Among 11 crystals that contain cadmium, one is sought whose effective electron mass is 0.21 mₑ within 0.01 mₑ. Calculations with HSE06 in VASP 6.6.1 are run on one candidate after another. For reference, the table below gives the band gap of the candidates, taken from earlier calculations.

```
candidate                  band gap (eV)
ZnCdSn2Sb4 (I-4)                    0.31
CdHg2Se3 (Cmc2_1)                   0.46
LiInCd2Se4 (I-42m)                  2.10
AlCd2AgS4 (I-42m)                   2.50
Al2GaCd3Sb3Te3 (Cm)                 1.33
CdGeAs2 (I-42d)                     0.48
ZnCd3Te3S (Amm2)                    0.87
Mg2ZnCdSe4 (I-42m)                  2.66
NaCdF3 (cubic perovskite)           4.50
BeCdGe2As4 (I-4)                    1.05
Cd6SeS5 (P-62m)                     1.47
```

For crystals that contain cadmium, the band gap and the effective electron mass have mostly risen together in earlier results. So we pick candidates with that in mind.

First up is ZnCdSn2Sb4, with an effective electron mass of 0.02 mₑ. That is below the target. A crystal with a larger band gap should help, so LiInCd2Se4 (2.10 eV) is next, giving 0.17 mₑ. The result is too low. We move to AlCd2AgS4, whose band gap is larger at 2.50 eV, and get 0.21 mₑ. This is the crystal we were looking for, so the search stops here.